**Searching crystals of space group Ibam for a target formation energy**

We search 10 crystals of space group Ibam for a formation energy of -0.9450 eV/atom within 0.0100 eV/atom, calculating each candidate separately with PET-MAD-S 1.6 in UPET.

The mean atomic mass is available in advance for every candidate and appears in the table below.

| candidate | mean atomic mass (u) |
|---|---|
| Na2SnAs2 | 63 |
| Rb2SnAs2 | 88 |
| Cs2SnAs2 | 107 |
| K2CdAu4S4 | 101 |
| Ca2ZnBi2 | 113 |
| Sr2ZnBi2 | 132 |
| Cs2CdAu4S4 | 118 |
| Na2CdAu4S4 | 98 |
| Ba2ZnBi2 | 152 |
| K2SnAs2 | 69 |

The search draws on a trend from earlier results: crystals of space group Ibam with a higher mean atomic mass mostly have a lower formation energy. For Cs2SnAs2, the first candidate, the calculation yields -0.5829 eV/atom. To bring the value down, the next candidate is Ba2ZnBi2, with a higher mean atomic mass of 152 u. It gives -0.9505 eV/atom. This is the crystal the search looks for, so the search stops.